## Finding the biaxial strain in the (001) plane that gives Zr2NiPt (Amm2) a chosen density of states near the Fermi level

The question is which biaxial strain in the (001) plane brings the density of states near the Fermi level of Zr2NiPt (Amm2) to 0.604 states/eV per atom within 0.004 states/eV per atom. It is answered by runs with PBEsol in VASP 6.6.1. Results can be obtained at -1.5, -0.75, 0, +0.75 and +1.5 % only.

At 0 %, the first calculation gives 0.614 states/eV per atom. This is above the target. To learn which way to go, a second run is made at -0.75 %. It gives 0.593 states/eV per atom. The search ends without a match. Between the neighbouring settings -0.75 % and 0 %, the results bracket 0.604 states/eV per atom. Neither is close enough. The best is 0 %, with 0.614 states/eV per atom. A straight line puts the target at about -0.36 %.